The aim is to find, among 9 iodine-doped crystals that contain sulfur, a crystal with a substitution energy of −0.5 eV within 0.1 eV. Candidates are calculated one after another with SevenNet-0 in SevenNet 0.13.0. The table lists the distance to the site's neighbours of each candidate, taken from earlier calculations.

```json
[
  {"candidate": "Pb2SeS", "crystal structure": "R-3m", "defect": "I-doped, cell of 28 atoms", "mean distance to neighbours (Å)": 3.34},
  {"candidate": "CdS", "crystal structure": "P6_3mc", "defect": "I-doped, cell of 48 atoms", "mean distance to neighbours (Å)": 2.97},
  {"candidate": "Cd3TeSeS", "crystal structure": "P3m1", "defect": "I-doped, cell of 24 atoms", "mean distance to neighbours (Å)": 3.03},
  {"candidate": "NbPbS2", "crystal structure": "P6_3/mmc", "defect": "I-doped, cell of 32 atoms", "mean distance to neighbours (Å)": 2.76},
  {"candidate": "Al4Te2SeS", "crystal structure": "–", "defect": "I-doped, sheet, cell of 32 atoms", "mean distance to neighbours (Å)": 2.94},
  {"candidate": "GeS", "crystal structure": "–", "defect": "I-doped, sheet, cell of 32 atoms", "mean distance to neighbours (Å)": 2.99},
  {"candidate": "Bi4Te3S3", "crystal structure": "–", "defect": "I-doped, sheet, cell of 20 atoms", "mean distance to neighbours (Å)": 3.25},
  {"candidate": "Zn5Se2S3", "crystal structure": "R3m", "defect": "I-doped, cell of 30 atoms", "mean distance to neighbours (Å)": 2.75},
  {"candidate": "MgZn4Se4S", "crystal structure": "R3m", "defect": "I-doped, cell of 30 atoms", "mean distance to neighbours (Å)": 2.81}
]
```

For iodine-doped crystals that contain sulfur, earlier results suggest that the distance to the site's neighbours and the substitution energy tend to move in opposite directions. Candidates with a larger distance to the site's neighbours are therefore expected to have a lower substitution energy.

1. First in line is I-doped GeS, with a calculated value of 0.1 eV.
2. The result lies above the target. The next candidate therefore has a larger distance to the site's neighbours: I-doped Bi4Te3S3, at 3.25 Å, which gives −0.6 eV.

That matches the target of −0.5 eV, so this is the crystal that was sought.